The aim is to find the pressure at which the lattice parameter a of GeBi2Te2Se2 (I-4m2) reaches 6.0504 Å, within 0.0100 Å. Calculations with PBE in VASP answer this. Runs could be carried out at 0, 2, 4 and 8 GPa and at no other setting.

The search begins at 8 GPa, which gives 5.7935 Å.

The value obtained so far was too low. It is known that pressure usually shortens the lattice parameters. The next run therefore used 2 GPa, on the side this points to. It gave 5.9671 Å.

A straight line through the last two runs reaches the target at about -0.9 GPa. The nearest available setting is 0 GPa, which gives 6.0454 Å.

The target of 6.0504 Å is met at 0 GPa, where the result is 6.0454 Å.

The table below lists every run described above, in the order in which it was made.

| pressure (GPa) | a (Å) |
|---|---|
| 8 | 5.7935 |
| 2 | 5.9671 |
| 0 | 6.0454 |